### Finding the strain along [010] under uniaxial stress that gives MgZn3O4 (Amm2) a chosen volume per atom

Sought: the strain along [010] under uniaxial stress at which MgZn3O4 (Amm2) has a volume per atom of 11.729 Å³, within 0.007 Å³. Calculations with PBEsol in GPAW 26.7.0. Only the settings -3.6, -2.4, -1.2 and 0 % are available for runs.

Run 1 at 0 %: 11.814 Å³.
The value so far is too high. Since stretching a crystal usually gives it more volume, the next setting is −1.2 %, which gives 11.774 Å³.
A straight line through the last two results points to about −2.5 %. The nearest setting, −2.4 %, gives 11.727 Å³.
That matches 11.729 Å³ within tolerance, and the search stops here, after three runs.